Among 9 crystals of space group Pnma, a crystal with a formation energy of -0.481 eV/atom ± 0.080 eV/atom is sought. Candidates are calculated one by one with PBE in CP2K 2026.2.

The mean nearest-neighbour distance of each candidate, known from earlier calculations, is listed below.

| candidate | mean nearest-neighbour distance (Å) |
|---|---|
| PdSi | 2.4569 |
| ZnSiO3 | 1.8553 |
| Al2SnO5 | 1.8198 |
| Al2GeO5 | 1.7714 |
| VCoSi | 2.3288 |
| Li2HClO | 1.6488 |
| RhGe | 2.4984 |
| Al2SiO5 | 1.6892 |
| PbCO3 | 1.5641 |

Earlier results for crystals of space group Pnma show that those with a larger mean nearest-neighbour distance mostly have a higher formation energy. This guides the choice of candidates. Li2HClO is taken first. Result: -1.688 eV/atom. The value is below the target. The next candidate, VCoSi, has a larger mean nearest-neighbour distance (2.3288 Å) and gives -0.563 eV/atom. A straight line through the last two results puts the target at a mean nearest-neighbour distance of about 2.3784 Å. Of the remaining candidates, PdSi comes nearest (2.4569 Å). It gives -0.516 eV/atom. This crystal satisfies the tolerance for the target value -0.481 eV/atom, which ends the search after three runs.